For Al (fcc), we look for the pressure at which the mean nearest-neighbour distance comes to 2.74 Å, allowing 0.01 Å either way. We use EAM in LAMMPS 22 Jul 2025 for each calculation. For this question, the runs are limited to 0, 4, 8, 12 and 16 GPa. Other settings cannot be computed here.

Our first run is at 8 GPa. It gives 2.77 Å. The current result is too high. We can use what we know, namely that pressure usually brings the atoms closer together, to pick 16 GPa as the next setting. It gives 2.71 Å.

The linear estimate from the last two runs is about 12.0 GPa. The closest setting we can use is 12 GPa, which gives 2.74 Å. That is close enough to the target of 2.74 Å, so the search stops here after three runs.